This section finds the share of Na replaced by Li that gives NaCNO (R3m) a density of 1.808 g/cm³, within 0.006 g/cm³. All runs used MACE-MPA-0+D3(BJ) as implemented in MACE. Only 0, 33.3, 66.7 and 100 % are available as settings for the runs.

The run at 33.3 % gives 1.835 g/cm³. This is too high. To find the direction, we made a second run at 100 %, which gives 1.769 g/cm³.

From a straight line through the last two results, the target lies at about 61 %. At 66.7 %, the closest setting, the value is 1.806 g/cm³. The target was 1.808 g/cm³, and this result is within the tolerance. The search ended after three runs.

The following table gives every run, in the order in which it was carried out.

```
share replaced (%)  density (g/cm³)
33.3                          1.835
100                           1.769
66.7                          1.806
```